This entry searches 11 crystals of four elements for an effective hole mass of 0.35 mₑ within 0.05 mₑ, calculating one candidate at a time by PBEsol+U in VASP.

Earlier calculations give the following values of band gap for the candidates.

| candidate | structure | band gap (eV) |
|---|---|---|
| AlCuAsCl | R3m | 1.411 |
| SrEuMg4Sb4 | P2/m | 0.573 |
| Mg2SiGeP4 | I-4 | 1.288 |
| HfSi2SnO8 | Immm | 2.503 |
| ZrHfSi2O8 | Immm | 1.571 |
| Mg3Zn3SeS5 | P3m1 | 2.080 |
| ZnAlPSe | R3m | 2.029 |
| Ba3CdP2O | P4/mmm | 0.396 |
| NaTi2BiO6 | R3 | 2.691 |
| TiSnPb2O6 | Pm | 2.169 |
| TiSnPb2O6 | I4mm | 2.438 |

The choice is guided by a trend seen earlier for crystals of four elements. Where the band gap is larger, the effective hole mass is mostly larger as well.

I start with Ba3CdP2O and obtain 0.29 mₑ.

That is too low, so I turn to a crystal with a larger band gap: SrEuMg4Sb4, whose band gap is 0.573 eV. It gives 0.20 mₑ.

With SrEuMg4Sb4 the value moved the wrong way, which shows that band gap is not the only factor. I carry on. To bring the value up I take AlCuAsCl, whose band gap of 1.411 eV is larger. It yields 0.29 mₑ.

On a straight line through the last two results the target lies at a band gap of about 1.970 eV, so I go to ZnAlPSe, which comes nearest among the rest at 2.029 eV. It yields 0.31 mₑ.

This is the crystal I was looking for.